For Al2Ni (C2/m), the biaxial strain in the (100) plane is sought that gives a strain normal to the plane of -0.403 % to within 0.090 %. Each setting is evaluated with r2SCAN in VASP. Because the runs were restricted to -1.5, -0.75, +0.75 and +1.5 %, intermediate settings are not considered here.

Starting at -0.75 %, the calculation returns 0.482 %. As the result is too high and a crystal that is stretched in a plane usually gets thinner across it, the search moves to +1.5 %. That run gives -0.812 %. A straight line through the last two runs reaches the target at about +0.79 %. The nearest available setting is +0.75 %, which gives -0.415 %. This lies within the tolerance, and the search ends.